Using GPAW 26.7.0 and HSE06@PBE, the ionisation energy is calculated for candidates from a set of 14 films with (001) faces, one at a time, until a value within 0.1 eV of 6.5 eV is found. The geometries are those obtained from an earlier relaxation with PBEsol. Values of band gap for all candidates are available from earlier calculations and are given in the table.

| candidate | crystal structure | film | band gap (eV) |
|---|---|---|---|
| ZrHfO4(001) | P2_1 | 10.5 Å | 3.68 |
| MgGeO3(001) | C2/c | 5.1 Å | 4.59 |
| ZnO(001) | rock salt | 10.7 Å | 2.53 |
| YNbO4(001) | P2/c | 7.9 Å | 5.60 |
| NbAlO4(001) | C2/m | 6.2 Å | 5.75 |
| KNa2SbS4(001) | I-42m | 3.9 Å | 3.54 |
| Al2Si2O7(001) | C2/c | 8.8 Å | 6.58 |
| Zn2Te3O8(001) | C2/c | 17.3 Å | 4.82 |
| LiBr(001) | rock salt | 8.1 Å | 6.01 |
| Zr3Hf3Se4O8(001) | – | 8 Å, Se at the surface | 2.64 |
| PbSe(001) | rock salt | 12.2 Å | 1.25 |
| NaF(001) | rock salt | 13.9 Å | 7.76 |
| Al2SiO5(001) | Cmcm | 4.5 Å | 4.54 |
| TaAlO4(001) | P2/c | 9.8 Å | 4.87 |

Selection rule, valid for films with (001) faces: a larger band gap mostly indicates a higher ionisation energy, according to earlier results.

1. Run 1, PbSe(001): 4.6 eV.
2. To raise the result, ZrHfO4(001) is chosen, whose band gap is larger (3.68 eV). Its value is 5.0 eV.
3. Below target. Selecting a larger band gap: NbAlO4(001), band gap 5.75 eV, result 8.1 eV.
4. The two most recent results, on a straight line, reach the target at a band gap of approximately 4.68 eV. Calculated next: MgGeO3(001) (4.59 eV), with 7.7 eV.
5. To lower the result, Al2SiO5(001) is chosen, whose band gap is smaller (4.54 eV). Its value is 6.6 eV.

This crystal meets the criterion, which concludes the search.